Which of 12 films with (100) faces that contain silicon has a work function of 4.758 eV, within 0.060 eV? To find out, the work function is calculated with PBEsol in VASP for one candidate at a time. We begin from the mean nearest-neighbour distance of the candidates, taken from earlier calculations and given in the table that follows.

| candidate | crystal structure | film | mean nearest-neighbour distance (Å) |
|---|---|---|---|
| LaCu2Si2(100) | I4/mmm | 8.2 Å | 2.50 |
| Co2SiGe(100) | P2_1 | 13.4 Å | 2.31 |
| CoNiIrSi6(100) | I4mm | 5.7 Å | 2.29 |
| CoCuSi2(100) | Pmn2_1 | 10.2 Å | 2.25 |
| Hf2TiSi3(100) | – | 10 Å, Ti at the surface | 2.53 |
| TiSi(100) | Cmmm | 7.2 Å | 2.62 |
| TiMnSi2(100) | Pmn2_1 | 3.8 Å | 2.41 |
| NiSi(100) | Pmmn | 10.4 Å | 2.30 |
| Ti2Al3WSi3(100) | – | 8 Å, Al at the surface | 2.61 |
| BaCa2Si3(100) | – | 7 Å, Ca at the surface | 2.79 |
| Ti2Ni2SiGe(100) | Pmn2_1 | 3.7 Å | 2.36 |
| TiTaSi3Ge(100) | C2 | 4.2 Å | 2.56 |

The search is guided by a trend seen in earlier results for films with (100) faces that contain silicon, namely that those with a larger mean nearest-neighbour distance mostly have a smaller work function. Our first calculation is for BaCa2Si3(100), and the result is 3.511 eV. Since the value is too low, we choose TiMnSi2(100), which has a smaller mean nearest-neighbour distance of 2.41 Å. The calculation yields 4.532 eV. Drawing a straight line through the last two results, we expect the target near a mean nearest-neighbour distance of 2.33 Å. The closest remaining candidate is Co2SiGe(100) (2.31 Å), which yields 4.584 eV. We are below the target, so a crystal with a smaller mean nearest-neighbour distance comes next. For CoCuSi2(100), with 2.25 Å, the value is 4.792 eV. With this value inside the tolerance, the search is complete after four runs, and this crystal is the one sought.